This search finds the biaxial strain in the (11-20) plane that gives ZrMoN2 (P-3m1) a mean nearest-neighbour distance of 2.244 Å, within 0.001 Å. Each run is a PBE calculation in GPAW 26.7.0. Only the settings 0, +1, +2 and +3 % can be computed.

The search starts at 0 %, which gives 2.226 Å. So far the result is too low. Because stretching a crystal usually moves its atoms apart, the search moves to +2 %. The result there is 2.245 Å. The value falls within the tolerance, and no further runs are needed.